Density of Cs5Sr2Sb3 (I4/mmm) as a function of share of Sb replaced by Bi

The question addressed here is which share of Sb replaced by Bi gives Cs5Sr2Sb3 (I4/mmm) a density of 4.613 g/cm³, with a tolerance of 0.030 g/cm³. The answer is obtained from PBE calculations in VASP. Calculations are available only at the following settings: 0, 33.3, 66.7 and 100 %.

The first run, at 66.7 %, gives 4.402 g/cm³. This is too low. Since a single run does not show in which direction to move, a second run is made at 100 %, giving 4.599 g/cm³. The result at 100 %, 4.599 g/cm³, lies within the tolerance, and the search ends after two runs.